To find the thickness of a film with (11-20) faces at which TiB2 (P6/mmm) has a mean nearest-neighbour distance of 1.9247 Å (within 0.0008 Å), I ran PBEsol calculations in Quantum ESPRESSO 7.5. Only 6, 7.5, 9.1 and 10.6 Å are available as settings for the runs.

At 7.5 Å, the first calculation gives 1.9209 Å. That is too low, and one run does not show which way to go, so the second run is at 10.6 Å. It gives 1.9291 Å. Since the results at 7.5 Å and 10.6 Å bracket the target, I ran 9.1 Å next, which lies between them. It gives 1.9252 Å. With this result inside the tolerance, the search is complete after three runs.